The task is to find, among 11 crystals that contain nitrogen, one whose density is 9.91 g/cm³ to within 0.30 g/cm³. Each candidate is calculated separately with PBE in CP2K 2026.2. The mean atomic mass of every candidate is already known and is listed below.

\begin{tabular}{lr}
\hline
candidate & mean atomic mass (u) \\
\hline
LuN (rock salt) & 94 \\
Nb3CN2 (R32) & 53 \\
Ti4CN3 (Pm-3m) & 31 \\
Sc3TlN (Pm-3m) & 71 \\
YSc2N3 (P2\_1/m) & 37 \\
TiMoN (I4\_1md) & 53 \\
TaNb2CN2 (P3m1) & 68 \\
B3AsN2 (Imm2) & 23 \\
Hf4CN3 (R-3m) & 96 \\
Hf2CN (C2/m) & 96 \\
HfNb3N4 (Imm2) & 64 \\
\hline
\end{tabular}

Earlier results for crystals that contain nitrogen show that those with a higher mean atomic mass mostly have a higher density. This guides the choice.

Our first choice is B3AsN2, and its density is 4.51 g/cm³. Too low. A higher mean atomic mass should help, so the next candidate is HfNb3N4, with a mean atomic mass of 64 u. It gives 9.75 g/cm³. This crystal meets the target of 9.91 g/cm³ within the tolerance, so it is the one we wanted.